## BN (P6_3/mmc): the strain along [1-100] under uniaxial stress needed for a wanted minimum direct gap

At which strain along [1-100] under uniaxial stress does the minimum direct gap of BN (P6_3/mmc) reach 4.87 eV, within 0.01 eV? I answer this with HSE06 calculations in VASP. The geometries come from an earlier relaxation with rev-vdW-DF2. Available settings: -1.5, 0, +1.5 and +3 %. Calculations at other settings are not possible.

Run one, at 0 %: 4.83 eV.

The value falls short of the target. With only one run I cannot tell which way to go, so I try −1.5 %, which gives 4.87 eV.

This result lies within the tolerance of the target, and I stop after two runs.